Target: an entropy at 298 K of 31.9 J/(K·mol of atoms) (tolerance 0.7 J/(K·mol of atoms)) among 14 crystals of space group P4/nmm. I run PBEsol in Quantum ESPRESSO on one candidate after another.

The mean atomic mass is already known for every candidate:

| candidate | mean atomic mass (u) |
|---|---|
| NaZnP | 39.78 |
| BaClF | 63.93 |
| SrZnPF | 50.74 |
| HfSiSe | 95.18 |
| PbIF | 117.70 |
| BaIF | 94.41 |
| KLiSe | 41.67 |
| SrIF | 77.84 |
| NaAlSi | 26.02 |
| NaLiS | 20.66 |
| ZrSiO | 45.10 |
| RbLiSe | 57.13 |
| NaMgSb | 56.35 |
| SrZnAsF | 61.73 |

Earlier results for crystals of space group P4/nmm show that those with a higher mean atomic mass mostly have a higher entropy at 298 K. I use this to choose the next candidate.

I begin with KLiSe and get 33.9 J/(K·mol of atoms).

Too high, so next a crystal with a lower mean atomic mass: NaZnP, at 39.78 u. It gives 32.0 J/(K·mol of atoms).

That is the one. I stop here.